## Locating the strain along [010] under uniaxial stress at which Hf3NbO8 (Amm2) reaches the wanted mean nearest-neighbour distance

At which strain along [010] under uniaxial stress does the mean nearest-neighbour distance of Hf3NbO8 (Amm2) come to 2.046 Å, within 0.001 Å? We answer this with PBEsol runs in VASP 6.6.1. The only settings we can calculate are -3, -2, -1 and 0 %.

We begin with 0 %, which yields 2.048 Å.

The current value is too high. Because stretching a crystal usually moves its atoms apart, the search continues with -1 % and gets 2.046 Å. The result falls within the tolerance, and the search ends.